Determination of the strain along [001] under uniaxial stress that gives AlGa2InP4 (P-4m2) a prescribed mean nearest-neighbour distance

This entry determines the strain along [001] under uniaxial stress at which AlGa2InP4 (P-4m2) attains a mean nearest-neighbour distance of 2.4001 Å, within a tolerance of 0.0007 Å. The calculations use PBEsol and were run in VASP 6.6.1. Only the settings 0, +1.5, +3 and +4.5 % are accessible to calculation.

The initial run is made at 0 %. It gives 2.3874 Å.

At this stage the result is too low. It is known that stretching a crystal usually moves its atoms apart, and the search therefore moves to +1.5 %, where the value is 2.3913 Å.

On a linear estimate from the preceding two runs, the target should be met near +4.9 %. The next run is at +4.5 %, the nearest setting available, and gives 2.4006 Å.

The deviation from the target is within the tolerance, and the search ends here.